Finding the share of Ti replaced by C that gives TiO2 (P6_222) a chosen density

We want the density of TiO2 (P6_222) to come to 2.940 g/cm³, within 0.040 g/cm³, and ask which share of Ti replaced by C achieves this. The answer comes from PBE calculations in VASP. We can carry out runs at 0, 33.3, 66.7 and 100 % and at no other settings.

We begin at 33.3 % and obtain 2.438 g/cm³.

The value is too low, but from one run we cannot tell the direction. So we try 66.7 %, which gives 2.665 g/cm³.

We moved in the right direction, but too little. The next run, further on at 100 %, gives 2.948 g/cm³.

This meets the tolerance, and no further runs are needed.

Interpolation between the runs places exactly 2.940 g/cm³ at about 99.1 %.

For reference, every run from the steps above is collected in the following table, in the order in which it was made.

| share replaced (%) | density (g/cm³) |
|---|---|
| 33.3 | 2.438 |
| 66.7 | 2.665 |
| 100 | 2.948 |